The task is to find out at which pressure the volume per atom of PtIrRuMo3 (Amm2) equals 14.428 Å³, within 0.040 Å³, using calculations with PET-OMAD-S in UPET 0.3.1. We can only run the calculations at the following settings: 0, 4, 8, 12 and 16 GPa. Values in between are not available.

The first run, at 0 GPa, gives 14.626 Å³. The value so far is too high. Since pressure lowers the volume per atom, the next run uses 4 GPa, and it gives 14.406 Å³. This result is within the tolerance, and we are done after two runs. Between the runs, the value should pass 14.428 Å³ at about 3.60 GPa, if we interpolate.